The task: find the biaxial strain in the (10-10) plane that gives Ta2NbN3 (P-6) a mean nearest-neighbour distance of 2.085 Å, within 0.001 Å. We calculate with PBE in CP2K. Only a fixed set of settings is available: -2, -1, 0, +1 and +2 %.

The search starts at 0 %, with a result of 2.082 Å. Our current result is too low. Because stretching a crystal usually moves its atoms apart, we choose +1 % next. That run gives 2.085 Å. The result is within the tolerance, so no further run is needed.